For Ti8CN7 (Cmmm), the mean nearest-neighbour distance depends on biaxial strain in the (001) plane. Which value gives 2.118 Å, within 0.002 Å? PBE calculations in VASP decide. Each run must use one of the listed settings. These are 0, +1, +2 and +3 %.

Run one is at 0 %. It yields 2.122 Å.

The first run used the setting at one end of the range. Its result was too high. Only settings on one side remain, so +1 % comes next. It gives 2.121 Å.

The change helped, but the target is not reached yet. Next is +2 %, further along. It gives 2.113 Å.

No setting meets the tolerance. The target of 2.118 Å lies between the results for +1 % and +2 %, which are neighbours. Neither is close enough. The closest is +1 %, with 2.121 Å. A straight line between the two results reaches the target at about +1.4 %.